### Adjusting the pressure until AlNi (CsCl type) has the required maximum zone-centre phonon frequency without LO shift

Goal: find the pressure at which AlNi (CsCl type) has a maximum zone-centre phonon frequency without LO shift of 316 cm⁻¹ (±1 cm⁻¹). All runs used MEAM in LAMMPS. Runs are only available at 0, 1.5, 3 and 4.5 GPa.

At 1.5 GPa the result is 312 cm⁻¹. Too low. With one point the direction is unclear, so a second run at 0 GPa gives 307 cm⁻¹. Drawing a straight line through the last two results gives about 2.7 GPa. At 3 GPa, the closest setting, the result is 316 cm⁻¹. This is within the tolerance, and the search is done.